Using r2SCAN+rVV10 in the unnamed code, we calculate the effective hole mass of 12 crystals that contain germanium one after the other until one of them comes within 0.08 mₑ of 1.18 mₑ.

The table below gives the minimum direct gap for each candidate, taken from earlier calculations.

| candidate | structure | minimum direct gap (eV) |
|---|---|---|
| Ge4SnTe4Se | R3m | 0.7 |
| GeBiSb3Se7 | P3m1 | 0.3 |
| Ga2Ge2O5 | P-3m1 | 1.1 |
| Sc2GeS4 | R3m | 1.1 |
| GeBiSb3Te7 | P3m1 | 0.5 |
| GeBi3SbTe7 | P3m1 | 0.7 |
| Sc2Ge2Te5 | P-3m1 | 0.8 |
| BaGeO3 | R32 | 1.8 |
| CdGePb2O4 | I4mm | 0.9 |
| GeSnO2 | P4mm | 2.1 |
| GePS3 | Pc | 2.4 |
| Ge3Sn5O8 | Imm2 | 0.7 |

In crystals that contain germanium, as earlier results show, the effective hole mass is mostly larger when the minimum direct gap is larger. This served as our guide in the search.

Our first candidate, Sc2Ge2Te5, gives an effective hole mass of 0.62 mₑ.

Too low, so we move to a larger minimum direct gap. The candidate Ga2Ge2O5 has 1.1 eV and gives 1.16 mₑ.

This is the crystal we were looking for, so the search ends here.